Among 13 crystals that contain sulfur, which has a bulk modulus of 53.61 GPa? We accept a deviation of 1.00 GPa. The bulk modulus comes from Stillinger-Weber calculations in LAMMPS, one candidate at a time.

Earlier calculations give the mean nearest-neighbour distance of each candidate:

| candidate | mean nearest-neighbour distance (Å) |
|---|---|
| Zn2HgSeS2 (Imm2) | 2.4091 |
| Zn4Cd8Te4SeS7 (P1) | 2.5019 |
| Zn4Hg2SeS5 (P3m1) | 2.3863 |
| Cd4TeSeS2 (P1) | 2.5718 |
| Zn3Cd3TeSe3S2 (Cm) | 2.4852 |
| Zn3TeSeS (Cm) | 2.4339 |
| Hg6Se5S (P3m1) | 2.6067 |
| Cd3SeS2 (P3m1) | 2.5390 |
| Zn2Cd4Te4SeS (C2) | 2.6148 |
| Zn6Te3SeS2 (P-4m2) | 2.4771 |
| Zn5Cd5Se8S2 (Cm) | 2.4744 |
| Zn4Cd4Te5S3 (P3m1) | 2.5518 |
| Zn2Cd2TeSe2S (P3) | 2.4952 |

For crystals that contain sulfur, earlier results show that a larger mean nearest-neighbour distance mostly goes with a lower bulk modulus. This guides the choice.

Zn4Cd4Te5S3 is tried first. Its bulk modulus is 59.90 GPa.

Since the value is too high, the next candidate has a larger mean nearest-neighbour distance. That is Hg6Se5S, with 2.6067 Å. Its result is 54.12 GPa.

The target was 53.61 GPa, and this crystal meets it. We stop after two runs.